At which share of Sr replaced by Pb does the Debye temperature of SrTe (rock salt) reach 202.4 K, within 2.0 K? I answer this question with PET-OMAD-S calculations in UPET. The settings at which I am able to carry out runs are 0, 25, 75 and 100 %.

My first run is at 25 %. The result is 187.6 K. Since the result lies below the target and one run says nothing about the direction, I add a run at 0 %, which gives 202.6 K. That meets the tolerance, and the search is complete. Between the runs, an interpolation places exactly 202.4 K at roughly 0.3 %.